Which of these 15 crystals of space group I4/mmm has a maximum lasting d-shell moment of 0.29 μB, within 0.02 μB? We calculate the maximum lasting d-shell moment with PBEsol+DMFT in w2dynamics, one candidate at a time. Keep in mind that the structures were not relaxed with the same method: the relaxation was done with r2SCAN. The calculations assume a paramagnet at 600 K.

For each candidate, the maximum instantaneous d-shell moment is known from previous calculations. We list these values first.

| candidate | max. instantaneous moment of a d shell (μB) |
|---|---|
| V2In | 1.941 |
| Ta2Mo3 | 1.739 |
| Sr3V2O7 | 1.574 |
| Sc2Ga4FeGe2 | 1.680 |
| Mn2Ga | 2.091 |
| Ni4Ir5 | 1.062 |
| Ti2Cu3 | 1.703 |
| BaRh2As2 | 1.212 |
| TaPd2 | 0.814 |
| Cr2Al | 1.950 |
| NbGe2 | 1.733 |
| SrNi2Ge2 | 0.982 |
| VMo2 | 1.814 |
| MnFe2Pt5 | 4.126 |
| VNi3 | 1.907 |

Among crystals of space group I4/mmm, a larger maximum instantaneous d-shell moment has mostly gone with a larger maximum lasting d-shell moment in earlier results. This tells us where to look first.

The search starts at Sc2Ga4FeGe2, and the maximum lasting d-shell moment we obtain is 0.24 μB. We fell short, so next comes NbGe2, whose maximum instantaneous d-shell moment of 1.733 μB is larger. Its result is 0.08 μB. Here the rule of thumb fails: NbGe2 takes us further from the target. The maximum instantaneous d-shell moment alone does not decide the result, but we continue. We fell short, so next comes VNi3, whose maximum instantaneous d-shell moment of 1.907 μB is larger. Its result is 0.25 μB. To bring the result up, we pick a crystal with a larger maximum instantaneous d-shell moment, namely V2In at 1.941 μB. The calculation gives 0.29 μB. This crystal is the one we were looking for, since its result lies within the tolerance of the target.